# Crystals that contain vanadium with a prescribed formation energy

Calculations with PBEsol in Quantum ESPRESSO, done one candidate at a time, are used to find which of 10 crystals that contain vanadium has a formation energy of -0.5649 eV/atom within 0.0800 eV/atom. Known values of the volume per atom from earlier calculations are collected for all candidates here.

```
candidate     structure  volume per atom (Å³)
TiNb2VSe8          C2/m                20.373
NbV5Pt2           P-4m2                14.029
V2MoO6         P4_2/mnm                 9.942
VGaO3               R-3                 9.818
V2Al5            P4/mbm                15.416
ZrV2        cubic Laves                15.909
V2NiO6             C2/m                12.251
V3Al2WC2           P3m1                12.049
TiVSi2             Pmmm                13.348
VCoSi      half-Heusler                12.836
```

In earlier results for crystals that contain vanadium, crystals whose volume per atom is larger mostly had a higher formation energy. The search follows this rule within the family. A first calculation, for V2Al5, yields -0.1954 eV/atom. Too high a value calls for a smaller volume per atom. The candidate NbV5Pt2, with 14.029 Å³, is calculated next and gives -0.4173 eV/atom. Linear estimate: a volume per atom near 13.106 Å³. The closest remaining candidate is TiVSi2, at 13.348 Å³, with a result of -0.4948 eV/atom. This crystal matches the target of -0.5649 eV/atom and is the one that was looked for. The search ends after three runs.